# Pressure required for a chosen lattice parameter c in WMo7N8 (Cm)

Target: a lattice parameter c of 5.667 Å for WMo7N8 (Cm), to within 0.001 Å, by varying the pressure. Calculations were done with PBE in Quantum ESPRESSO 7.5. Only 0, 3, 6 and 9 GPa can be used as settings for the runs.

Starting at 6 GPa, we obtain 5.650 Å. Pressure usually shortens the lattice parameters, as is well established. With the value too low, the search moves to 0 GPa and obtains 5.667 Å. That is within the tolerance of the target, so the search stops here.